Screening of crystals of three elements for density

Among 12 crystals of three elements, a crystal with a density of 6.059 g/cm³ within 0.070 g/cm³ is sought. The density is obtained for one candidate after another from rVV10 calculations in the unnamed plane-wave code.

Each candidate is listed below together with its known mean atomic mass.

```
candidate          mean atomic mass (u)
GeSnSe2 (P4mm)                    87.32
FePTe3 (C2/m)                     93.92
Ti3Te4S2 (P1)                     79.79
ScSiTe3 (P-31m)                   91.17
Ge2Sb2Te5 (P-3m1)                114.09
VMoS4 (C2/m)                      45.86
Mo2SeS3 (Pm)                      61.18
InB2As3 (Fmm2)                    60.20
GeSnS2 (P4mm)                     63.86
ReWS4 (P-6m2)                     83.05
In2TeSe (R3m)                    109.05
B3SbN4 (P-6m2)                    26.28
```

Among crystals of three elements, a higher mean atomic mass has in earlier results mostly gone with a higher density. The choice of candidates is guided accordingly. The search begins with GeSnS2. Its density is calculated as 4.311 g/cm³. Since the result falls short of the target, the next candidate should have a higher mean atomic mass. This is In2TeSe (109.05 u), which gives 5.368 g/cm³. The result lies below the target, so Ge2Sb2Te5 is taken next because of its higher mean atomic mass of 114.09 u. It gives 5.996 g/cm³. This is the crystal in question, and no further candidates are examined.